Problem: find the thickness of a film with (110) faces at which the density of states near the Fermi level of ScH2 (fluorite) reaches 0.405 states/eV per atom within 0.008 states/eV per atom. The density of states near the Fermi level is calculated with r2SCAN in VASP. The set of permitted settings is restricted to 5, 6.7, 8.4 and 10 Å.

The search begins at 8.4 Å, where the value obtained is 0.256 states/eV per atom. Too low. With one point the direction is undetermined, so the next run is at 6.7 Å: 0.260 states/eV per atom. The last step fell short of the target. A run further along, at 5 Å, yields 0.405 states/eV per atom. The deviation from 0.405 states/eV per atom is within the tolerance. The search is complete after three runs.